This experiment determines, with rVV10 in the unnamed plane-wave code, the pressure at which SiGe3C2 (P3m1) has a volume per atom within 0.040 Å³ of 15.376 Å³. The protocol allows calculations at 0, 1, 2 and 3 GPa and at no intermediate or further settings.

Starting at 0 GPa, the calculation yields 16.089 Å³. The current result is too high. It is known that pressure lowers the volume per atom, so the search moves to 2 GPa, where the value is 15.565 Å³. Estimate (straight line through the last two runs): about 2.7 GPa. Next run at 3 GPa, nearest available. Result: 15.357 Å³. With this result inside the tolerance, the search is concluded.